Calculations with PET-MAD-S 1.6 in UPET 0.3.1 were made, one candidate at a time, to find which of 10 crystals of two elements reached a minimum optical phonon frequency of 121 cm⁻¹, within 5 cm⁻¹.

The mean atomic mass of each candidate was already known and is listed in the following table.

\begin{tabular}{lrr}
\hline
candidate & structure & mean atomic mass (u) \\
\hline
GaN & wurtzite & 42 \\
NiSi & Pmmn & 43 \\
Ti2W5 & Fmmm & 145 \\
V2Ga & I4/mmm & 57 \\
RuSe2 & Pnnm & 86 \\
Zr3In & I4/mmm & 97 \\
CuPt3 & Pmmm & 162 \\
NbZn2 & cubic Laves & 75 \\
SrIn3 & Cu3Au type & 108 \\
LaAl2 & cubic Laves & 64 \\
\hline
\end{tabular}

In selecting candidates, I relied on the trend found earlier for crystals of two elements: those with a higher mean atomic mass mostly showed a lower minimum optical phonon frequency.

The first candidate was SrIn3, whose minimum optical phonon frequency came out as 48 cm⁻¹. The value fell short of the target, and V2Ga, whose mean atomic mass of 57 u was lower, was calculated next. It gave 217 cm⁻¹. A straight line through the last two results placed the target at a mean atomic mass of about 86 u. Of the remaining candidates, RuSe2 came nearest, with 86 u, and gave 135 cm⁻¹. A straight line through the last two results gave about 91 u for the mean atomic mass at the target. The candidate left closest to this was Zr3In, at 97 u, and it gave 119 cm⁻¹. This crystal therefore matched the target of 121 cm⁻¹, and the search was complete after four runs.